**In search of the right strain along [110] under uniaxial stress: the effective hole mass of MgSiP2 (I-42d)**

At which strain along [110] under uniaxial stress does the effective hole mass of MgSiP2 (I-42d) reach 0.474 mₑ, within 0.010 mₑ? Calculations with LAK in VASP are used to answer this question. The crystal structures used here had previously been relaxed with HSE06. Within this study, a crystal can be computed at -4.5, -3, -1.5 and 0 % only.

Starting at -1.5 % gives a value of 0.413 mₑ. Too low, then, though one run cannot tell which way to adjust. A second run at -4.5 % produces 0.495 mₑ. With the target enclosed by the runs at -4.5 % and -1.5 %, the search continues at -3 % and obtains 0.438 mₑ. The search ended without a match. The target of 0.474 mₑ falls between the results for the adjacent settings -4.5 % and -3 %, but both miss it by more than the tolerance allows. The nearest result came from -4.5 %, with 0.495 mₑ. Interpolating linearly between the two suggests the target would be reached at about -3.9 %.